Let's find which pressure brings the lattice parameter a of HfAl3 (I4/mmm) to 3.9479 Å, within 0.0060 Å. The calculations use PET-OMAD-S in UPET. Runs exist for 0, 2.5, 5 and 10 GPa. Those are the only settings we can pick from.

Starting at 10 GPa, the result is 3.8633 Å. The value so far is too low. We know that pressure usually shortens the lattice parameters, so the next setting should lie on the side that corrects this. That points to 5 GPa, which gives 3.9108 Å. Using a straight line through the two latest runs, we'd expect the target at about 1.1 GPa. We run the nearest setting, 0 GPa, and get 3.9669 Å. A straight line through the last two results hits the target at roughly 1.7 GPa. The nearest setting to that is 2.5 GPa, which gives 3.9370 Å. The search ends without a match. Settings 0 GPa and 2.5 GPa are neighbours, and the target of 3.9479 Å lies between their results, but neither result is within the tolerance. The closer of the two is 2.5 GPa, at 3.9370 Å. Drawing a straight line between the two results, the target would be reached at about 1.6 GPa.